### Search among point defects in crystals that contain molybdenum for a given change in volume per atom

Among 12 point defects in crystals that contain molybdenum, a crystal with a change in volume per atom of 1.99 %, within 0.10 %, was sought. Candidates were calculated one after another with PET-OMat-S+D3(BJ) in UPET 0.3.1. Earlier calculations had already given the distance to the site's neighbours of every candidate. These values were as follows.

```
candidate   crystal structure                                                                defect  mean distance to neighbours (Å)
WMoS4                   P-6m2                                            Nb-doped, cell of 24 atoms                            2.446
MoSnS4                  P-6m2                                            Bi-doped, cell of 24 atoms                            2.663
Mo2TeSe3                 P3m1  Sb-doped, −1.5% biaxial strain in the (0001) plane, cell of 24 atoms                            2.736
W3MoSe3S5                  Cm                                                                 20% P                            2.450
MoS2                 P6_3/mmc                                                                25% Hf                            2.487
WMoTeS3                  P3m1                                             N-doped, cell of 24 atoms                            2.054
WMoTeSe3                 P3m1                                                              16.7% In                            2.698
Mo4TeSeS6                  Pm                                            Br-doped, cell of 24 atoms                            2.609
WMoSe4                   Pmmn                                                              6.25% Bi                            2.845
Mo4Te3SeS4                 Cm                                            Nb-doped, cell of 24 atoms                            2.505
WMo3Se3S5                  Pm                                            Cl-doped, cell of 24 atoms                            2.481
Mo2SeS3                  Pmm2                                            Te-doped, cell of 24 atoms                            2.696
```

For point defects in crystals that contain molybdenum, earlier results showed that the change in volume per atom was mostly larger where the distance to the site's neighbours was larger. The search made use of this.

First, Nb-doped Mo4Te3SeS4 was calculated, giving 0.26 %. A result that low called for a larger distance to the site's neighbours. The next candidate, WMoTeSe3 with 16.7% In, with a distance to the site's neighbours of 2.698 Å, gave 2.03 %. With this result, the crystal that had been sought was found after two runs.